Searching among crystals of space group Pm-3m for a given elastic constant C11

Here we search 13 crystals of space group Pm-3m for an elastic constant C11 of 326 GPa, allowing 20 GPa either way. Every calculation is an LDA run in VASP 6.6.1, made for one candidate before moving on.

Earlier calculations have provided the mean nearest-neighbour distance for every candidate. These are collected in the following table.

| candidate | mean nearest-neighbour distance (Å) |
|---|---|
| HfAg3C | 2.3020 |
| InBi3N4 | 2.4847 |
| Ti3NiSi8 | 2.3202 |
| NbO | 2.0984 |
| Sc3AlSi | 2.6418 |
| Hf3TaC4 | 2.2668 |
| Sc3InN4 | 2.2434 |
| Sn | 3.0077 |
| ScIn3N4 | 2.2878 |
| RhRu3N | 2.1258 |
| Al3InN4 | 2.1119 |
| YAg3C | 2.3511 |
| Fe4N | 1.9737 |

Among crystals of space group Pm-3m, a larger mean nearest-neighbour distance has mostly gone with a lower elastic constant C11 in earlier results, and this guides which candidate to try.

We begin with Ti3NiSi8, and its elastic constant C11 is found to be 133 GPa.

The result is below the target. The next candidate should have a smaller mean nearest-neighbour distance, and NbO, at 2.0984 Å, gives 623 GPa.

Drawing a straight line through the two most recent results, we expect the target near a mean nearest-neighbour distance of 2.2328 Å. The closest remaining candidate is Sc3InN4, at 2.2434 Å, which yields 403 GPa.

From a linear estimate, a mean nearest-neighbour distance of about 2.2941 Å should hit the target. Of the remaining crystals, ScIn3N4 is closest at 2.2878 Å, and its result is 323 GPa.

That matches the target of 326 GPa, so this crystal is the one sought.